I ask which of 10 crystals of four elements has a maximum zone-centre phonon frequency without LO shift of 559.2 cm⁻¹, within 20.0 cm⁻¹, and calculate the maximum zone-centre phonon frequency without LO shift one candidate at a time with PBEsol in GPAW 26.7.0.

Earlier calculations give the volume per atom for each candidate, as summarised below.

```
candidate   structure  volume per atom (Å³)
Ba2TaBiO6        Pmm2                  17.4
NaTi2SbC       P4/mmm                  16.0
Cs2GeCS         P-6m2                  26.4
BaAlSiH          P3m1                  20.4
Al2BAsP2        I-4m2                  18.0
GaInTl2Se4      I-42m                  26.1
Sr2ZrTiO6       Fm-3m                  12.9
LiZnPS4           I-4                  20.9
AlTlCO         P6_3mc                  13.3
In4GeBi2Te      I-42m                  34.8
```

I guide the selection by a trend seen in earlier results for crystals of four elements: a larger volume per atom mostly comes with a lower maximum zone-centre phonon frequency without LO shift.

The first candidate is In4GeBi2Te, for which I obtain 216.2 cm⁻¹. With the result below the target, I move to GaInTl2Se4, whose volume per atom of 26.1 Å³ is smaller. The calculation gives 253.4 cm⁻¹. The value lies below the target, so I select BaAlSiH, with a smaller volume per atom of 20.4 Å³. I find 1231.2 cm⁻¹. The value lies above the target, so I select LiZnPS4, with a larger volume per atom of 20.9 Å³. I find 544.7 cm⁻¹. This crystal matches the target of 559.2 cm⁻¹ within the tolerance, so it is the one I was looking for. The search took four runs.